The task is to find the biaxial strain in the (0001) plane at which LaYGeI2 (R3m) has a density of 5.53 g/cm³, within 0.01 g/cm³. The runs use LDA in CP2K 2026.2. Runs can be made only at 0, +1, +2 and +3 %. Settings in between cannot be run.

The first run is at 0 %. It gives 5.59 g/cm³.

Because stretching a crystal usually lowers its density and the current value is too high, the next setting to try is +1 %. This yields 5.53 g/cm³. The tolerance is met. The search stops here.